At which thickness of a hydrogen-capped film with (001) faces does the ionisation energy of Si (diamond) reach 5.43 eV, within 0.04 eV? I answer this question with LAK calculations in VASP. Before these calculations, I relaxed the crystal structures with PBE. The settings at which I am able to carry out runs are 4.1, 9.6, 15 and 20.5 Å.

My first run is at 15 Å. The result is 5.21 eV. The value so far is too low, but I do not yet know which way to go. A second run at 9.6 Å gives 5.41 eV. This result lies within the tolerance of the target value, so no further run is needed.